Finding a crystal with a given longitudinal speed of sound among crystals that contain phosphorus

It was to be found which of 13 crystals that contain phosphorus reaches a longitudinal speed of sound of 5.669 km/s, within 0.080 km/s. For this, the candidates were calculated one at a time with CHGNet 0.3.0, using the chgnet package. The candidates are listed below together with their mean atomic mass, known from before.

| candidate | structure | mean atomic mass (u) |
|---|---|---|
| InP | wurtzite | 72.9 |
| Na3P | P6_3/mmc | 25.0 |
| ZnGeP2 | I-42d | 50.0 |
| Al3InP4 | P-43m | 40.0 |
| AlP | zinc blende | 29.0 |
| AlInP2 | P-4m2 | 50.9 |
| ScP | rock salt | 38.0 |
| GaP | R-3m | 50.3 |
| AlIn3P4 | P-43m | 61.9 |
| YP | rock salt | 59.9 |
| ZnSiP2 | I-42d | 38.9 |
| InP | zinc blende | 72.9 |
| GaP | wurtzite | 50.3 |

Among crystals that contain phosphorus, earlier results indicate that the longitudinal speed of sound is mostly lower where the mean atomic mass is higher. This served as a guide in the search.

1. First, AlP was calculated, with a result of 6.715 km/s.
2. The result exceeded the target, and ZnGeP2, whose mean atomic mass was 50.0 u, was chosen for its higher mean atomic mass. It gave 4.161 km/s.
3. A linear estimate from the last two results places the target at a mean atomic mass of about 37.6 u. The nearest remaining candidate is ScP, at 38.0 u, which gave 5.622 km/s.

This agrees with the target of 5.669 km/s within the tolerance, and the search was concluded with this crystal. In total, three runs were made.